This search asks which strain along [100] under uniaxial stress gives CrO3 (Ama2) a volume per atom of 13.881 Å³, with a tolerance of 0.010 Å³. The answer comes from a series of calculations with r2SCAN+D3(BJ) in GPAW 26.7.0. Only 0, +1, +2 and +3 % are available as settings for the runs, and any answer must be chosen from among them.

We begin with a first run at 0 %, which gives 13.822 Å³. Because the current value is too low, we need to push it the other way. Here a basic physical fact helps: stretching a crystal usually gives it more volume. Following it, we choose +2 % and obtain 13.955 Å³. Using a straight line through the last two points, we estimate that the target lies at about +0.9 %. The run at +1 %, the nearest available setting, yields 13.887 Å³. This is close enough to 13.881 Å³ to count as a match, so no further runs are needed. In total we made three runs.